## Selecting from crystals that contain lithium by shear modulus

Calculations with MACE-MPA-0+D3(BJ) in MACE are used to find which of 10 crystals that contain lithium has a shear modulus of 34 GPa. Candidates are taken one by one, and a deviation of up to 1 GPa is accepted.

Earlier calculations give the mean nearest-neighbour distance for each candidate, as listed below.

```
candidate            mean nearest-neighbour distance (Å)
Li4I3Cl (P3m1)                                     2.578
Li7Cu2N3 (R-3m)                                    1.964
Li7Ag2N3 (R-3m)                                    2.031
LiInSe2 (P-4m2)                                    2.516
SrCaLi8B4O12 (P2/m)                                1.646
LiAgS (Cmcm)                                       2.427
RbLiTa2O6 (Fm-3m)                                  2.164
LiScO2 (P4_12_12)                                  1.955
Li3NbTe3Se (R3m)                                   2.542
Li2PdH4 (I4/mmm)                                   1.804
```

Previous results for crystals that contain lithium suggest a link: a larger mean nearest-neighbour distance mostly comes with a lower shear modulus. The choice of candidates follows this. The first candidate is LiScO2. Its shear modulus comes out as 23 GPa. The result is below the target. A crystal with a smaller mean nearest-neighbour distance is next, Li2PdH4 at 1.804 Å, and it gives 16 GPa. For Li2PdH4 the value went the wrong way, contrary to the rule of thumb. The mean nearest-neighbour distance alone does not decide the outcome, and the search continues. Since the value is too low, SrCaLi8B4O12 is chosen next for its smaller mean nearest-neighbour distance, 1.646 Å. It gives 33 GPa. This crystal is the one that was looked for, and the search ends after three runs.